Calculations with HSE06@PBE in GPAW 26.7.0 are used to determine the biaxial strain in the (001) plane at which the band gap of AlGa2B2N5 (Imm2) equals 3.881 eV, within a tolerance of 0.010 eV. The crystal structures had been relaxed with rVV10 before these calculations. Runs are available at -3.6, -2.4, -1.2 and 0 % and at no other settings.

The first run, at 0 %, gives 4.183 eV. An initial value above the target, obtained at the limit of the range, left settings on only one side to try. Next was -2.4 %: 4.016 eV. The last two runs suggest, by a linear estimate, a setting of about -4.3 %. The closest one available is -3.6 %, and it yields 3.884 eV. With this value the target of 3.881 eV is met within the tolerance, and the search is finished.